This search seeks the strain along [110] under uniaxial stress at which the uniaxial stress of TaMoC2 (P4/mmm) equals 6.41 GPa within 1.00 GPa, computed with PBE in the unnamed code. Calculations are available only at -2, -1, +1 and +2 %.

At −1 %, the result is −6.77 GPa. With the value too low, the next step follows from physics: more stretching needs more tensile stress. Hence +2 %, giving 11.54 GPa. The linear estimate is about +1.2 %. Its nearest available setting, +1 %, returns 6.10 GPa. This is within tolerance of the target, and no further runs are needed.